Reaching a target uniaxial stress in SrCO3 (R-3c) by varying the strain along [1-100] under uniaxial stress

Goal: a uniaxial stress of 0.85 GPa for SrCO3 (R-3c), within 0.20 GPa, by choosing the strain along [1-100] under uniaxial stress. Method: SevenNet-l3i5+D3(BJ), run in SevenNet 0.13.0. Runs are available only at -3, -1.5, +1.5 and +3 %.

We begin at -1.5 %. The result is -0.85 GPa.

So far the value is too low. We know that more stretching needs more tensile stress. The search therefore moves to +3 %. The result is 1.78 GPa.

The last two runs define a straight line. That line hits the target at roughly +1.4 %. The run at +1.5 %, the nearest setting, gives 0.87 GPa.

The target was 0.85 GPa. This result lies within the tolerance, so we stop after three runs.

The runs above are summarized in the table below. They appear in the order in which they were made.

```json
[
  {"strain (%)": -1.5, "uniaxial stress (GPa)": -0.85},
  {"strain (%)": 3, "uniaxial stress (GPa)": 1.78},
  {"strain (%)": 1.5, "uniaxial stress (GPa)": 0.87}
]
```